The task is to find, among 13 crystals that contain aluminium, one whose maximum zone-centre phonon frequency without LO shift is 353 cm⁻¹, within 30 cm⁻¹. Candidates are calculated one after another with LDA in CP2K. The table below lists the mean nearest-neighbour distance for each candidate, taken from earlier calculations.

| candidate | mean nearest-neighbour distance (Å) |
|---|---|
| AlB3P2N2 (P-6m2) | 1.75 |
| Al3P2N (P3m1) | 2.11 |
| AlInO3 (R3c) | 1.92 |
| Al4As3P (P-43m) | 2.40 |
| Sc2AlN3 (Immm) | 2.11 |
| AlIn5Bi6 (P-4m2) | 3.03 |
| AlInSbAs (Pmm2) | 2.56 |
| Al2O3 (R-3c) | 1.84 |
| Al4P3N (P-43m) | 2.11 |
| AlGaInAs3 (P3m1) | 2.46 |
| AlSbPN (R3m) | 2.12 |
| Al3SbP2 (I-4m2) | 2.42 |
| ZrAlB4 (Pmmm) | 1.96 |

For crystals that contain aluminium, earlier results show that the maximum zone-centre phonon frequency without LO shift is mostly lower where the mean nearest-neighbour distance is larger. We let this guide the search.

First up is ZrAlB4, which gives 959 cm⁻¹.

The value is above the target. A larger mean nearest-neighbour distance is therefore sought, and AlInSbAs (2.56 Å) is calculated next, giving 332 cm⁻¹.

This crystal meets the target, and the search ends after two runs.